### Screening of crystals of three elements for a target minimum direct gap

Calculations with PBE+D3 in CP2K 2026.2 are made, candidate by candidate, to find which of 12 crystals of three elements reaches a minimum direct gap of 2.62 eV within 0.09 eV. Structural relaxation had been carried out separately, with PBE+D3(BJ), prior to these calculations.

Known values of mean atomic mass for all candidates are given in the following table.

| candidate | structure | mean atomic mass (u) |
|---|---|---|
| Bi3SbTe6 | Cm | 151.4 |
| GaInSe2 | P3m1 | 85.6 |
| Rb5PCl2 | P4/mmm | 66.2 |
| Si4GeC7 | P-6 | 22.4 |
| GaInSe2 | R3m | 85.6 |
| As4P3Cl3 | Pc | 49.9 |
| CdSn3O4 | P4mm | 66.6 |
| AlB2N3 | Amm2 | 15.1 |
| Ga3InSe4 | P3m1 | 80.0 |
| InClO | Pmmn | 55.4 |
| In6Se5S | Cm | 93.0 |
| Ga3InSe4 | Cm | 80.0 |

For crystals of three elements, earlier results indicate that the minimum direct gap is mostly smaller where the mean atomic mass is higher. Candidates are chosen accordingly. A value of 0.51 eV is calculated for the first candidate, Ga3InSe4 (P3m1). With the result too low, Si4GeC7 is calculated next, as its mean atomic mass of 22.4 u is lower. The value obtained is 0.24 eV. Contrary to the rule of thumb, the value for Si4GeC7 lies further from the target. The mean atomic mass is therefore not the only factor, and the search goes on. A lower mean atomic mass is sought because the last value is too low. The candidate AlB2N3 (15.1 u) is taken and gives 2.60 eV. This crystal is therefore the one sought, and the search ends after three runs.